Screening crystals with the half-Heusler structure for a wanted heat capacity at 300 K

We are looking for a crystal among 10 crystals with the half-Heusler structure with a heat capacity at 300 K of 25.6 J/(K·mol of atoms), give or take 0.1 J/(K·mol of atoms). Each candidate is calculated in turn with PBEsol in VASP 6.6.1. We start from the volume per atom of the candidates, which earlier calculations have already provided.

| candidate | volume per atom (Å³) |
|---|---|
| YZnPb | 24.4 |
| NaAlGe | 20.9 |
| ScNiBi | 19.5 |
| ScAgSn | 22.1 |
| KNaSe | 31.7 |
| MgAgBi | 24.3 |
| HfNiSi | 15.6 |
| LiCdP | 18.4 |
| MgPdBi | 22.2 |
| HfPdSi | 18.0 |

To choose among the candidates, we lean on earlier results for crystals with the half-Heusler structure. In those, a larger volume per atom mostly came with a higher heat capacity at 300 K.

The first candidate, ScAgSn, gives 24.3 J/(K·mol of atoms). Since that falls short, we go for a larger volume per atom. MgAgBi, with a volume per atom of 24.3 Å³, gives 25.0 J/(K·mol of atoms). From the last two results, a straight line suggests a volume per atom of about 26.2 Å³. Among the remaining crystals, YZnPb with 24.4 Å³ is closest. It gives 25.6 J/(K·mol of atoms). This crystal meets the target of 25.6 J/(K·mol of atoms) within the tolerance, and the search ends.